The aim is to find the biaxial strain in the (10-10) plane at which BN (wurtzite) has a minimum direct gap of 8.11 eV, to within 0.01 eV. The runs use PBEsol in Quantum ESPRESSO. Keep in mind that runs are restricted to 0, +0.5, +1 and +1.5 %.

At 0 %, the result is 8.21 eV.

Too high on the first run, at the edge of the range. Only one direction is left to search. With +0.5 %, the result is 8.17 eV.

The direction is right but the step was too short. Going further, to +1 %, gives 8.11 eV.

Close enough to the target of 8.11 eV. The search ends after three runs.